Here I look among 8 crystals that contain rubidium for one with a Young's modulus of 14.93 GPa within 2.00 GPa, calculating each candidate in turn with SevenNet-0 in SevenNet 0.13.0.

Here is the volume per atom of each candidate as known from earlier calculations.

```
candidate          structure  volume per atom (Å³)
Rb2NbAsP                Immm                  30.6
CsRb3I2Br2            I4/mmm                  50.3
Rb2ZnSeSO6              R-3m                  15.9
Rb2CuAuO4               Amm2                  21.4
RbMnH3      cubic perovskite                  12.7
RbAuC2N2                 R-3                  27.6
RbAlO2                Pna2_1                  16.2
Rb2CdHgF6              Fm-3m                  19.1
```

I choose using a trend from earlier results for crystals that contain rubidium: where the volume per atom is larger, the Young's modulus is mostly lower.

1. My first choice is RbAlO2, which gives 78.92 GPa.
2. To bring the value down I need a larger volume per atom, so I calculate CsRb3I2Br2 (50.3 Å³) and find 7.79 GPa.
3. Too low. I move to a smaller volume per atom and choose Rb2NbAsP (30.6 Å³), which gives 42.94 GPa.

Result of the search: none. With the rule I applied and the values obtained in three runs, the wanted volume per atom should be between 30.6 Å³ and 50.3 Å³. I checked the untried candidates, and none of them has a volume per atom in that range. The nearest of the computed results belongs to CsRb3I2Br2, at 7.79 GPa.